Which of 12 crystals of 5 elements has a band gap of 2.549 eV, within 0.100 eV? To find out, the band gap is calculated for one candidate at a time with AM05 in SIESTA. Before these calculations, the crystal structures had been relaxed with a different method, namely PBEsol. We already have the mean atomic mass for all candidates, and it is listed below.

| candidate | structure | mean atomic mass (u) |
|---|---|---|
| VPdPt2Si2Ge2 | Pm | 93.62 |
| Sc2GeTe2SeS | Imm2 | 75.54 |
| RbKY2Cd2As4 | Cm | 82.69 |
| Na2InH4ClO4 | P4/nmm | 22.02 |
| Al2Ga3InAsN5 | P3 | 43.58 |
| Cd2Ge2BiAs2P | C2 | 94.98 |
| Na2GaH4ClO4 | P4/nmm | 18.27 |
| ScAlGaInO6 | R3 | 35.25 |
| HfSiGeSnO8 | I-4 | 43.83 |
| LaYCo4Au4As4 | Pm | 110.79 |
| ZrHfSn2Pb4O12 | Amm2 | 76.40 |
| Ba4Cu4SbAsP2 | Imm2 | 88.51 |

The choice of candidates is guided by what earlier results show for crystals of 5 elements, namely that those with a higher mean atomic mass mostly have a smaller band gap.

The search begins with Ba4Cu4SbAsP2, which yields 0.000 eV.

That result is too low, so a crystal with a lower mean atomic mass comes next: ScAlGaInO6, whose mean atomic mass is 35.25 u. It gives 3.071 eV.

A straight line through the last two results puts the target at a mean atomic mass of about 44.30 u. Of the candidates left, HfSiGeSnO8 comes nearest, at 43.83 u, and it gives 2.589 eV.

With that, the search is over, since this crystal matches the target within the tolerance after three runs.